Which biaxial strain in the (001) plane gives Li2AlGaO4 (C222_1) a band gap of 3.881 eV? A deviation of up to 0.010 eV is accepted. The band gap is calculated with PBE in VASP. Runs are possible only at -2, -1, 0, +1 and +2 %.

The first setting tried is 0 %. It yields 3.837 eV. The result lies below the target. Which way to move is not yet clear, so a second run follows at +1 %. It gives 3.782 eV. By a linear estimate, the target lies at about -0.8 %. The closest available setting is -1 %, and it gives 3.886 eV. This meets the target, 3.881 eV, within the tolerance. The search took three runs.